Among 11 crystals that contain magnesium, one with a shear modulus of 12 GPa to within 3 GPa is sought. Candidates are calculated one after another, using SevenNet-l3i5 in SevenNet 0.13.0.

For each candidate, the formation energy from earlier calculations is given in the following table.

```
candidate      structure  formation energy (eV/atom)
Mg2GaAgS4         Pmn2_1                      -0.968
NaNdMgHg           F-43m                      -0.137
MgSnBi2              R3m                       0.019
MgZn4S5              R3m                      -0.933
Mg4AgAu3           Im-3m                      -0.521
MgZn3Cd2O6            R3                      -1.465
Mg2SiGeN4             Pc                      -0.906
SrMgGe      half-Heusler                      -0.436
Mg2HfGeO6             R3                      -2.621
Mg2Cd2SeS3            Cm                      -0.988
MgAl4SnO8           C2/m                      -2.404
```

Earlier results for crystals that contain magnesium show that those with a higher formation energy mostly have a lower shear modulus. This guides the choice of candidates.

Mg2Cd2SeS3 is calculated first. Its shear modulus is 16 GPa. This is above the target, so a crystal with a higher formation energy is taken next: Mg2SiGeN4, with a formation energy of -0.906 eV/atom. It gives 90 GPa. Contrary to expectation from the formation energy, the result for Mg2SiGeN4 is further from the target. The search proceeds with the remaining candidates. With the value too high, the next choice is MgSnBi2, whose formation energy of 0.019 eV/atom is higher. The calculation gives 3 GPa. A straight line through the last two results places the target at a formation energy of about -0.077 eV/atom. Of the remaining candidates, NaNdMgHg comes closest, at -0.137 eV/atom, and gives 4 GPa. This is below the target, so a crystal with a lower formation energy is taken next: SrMgGe, with a formation energy of -0.436 eV/atom. It gives 15 GPa. This meets the target within the tolerance, and the crystal sought is thus identified.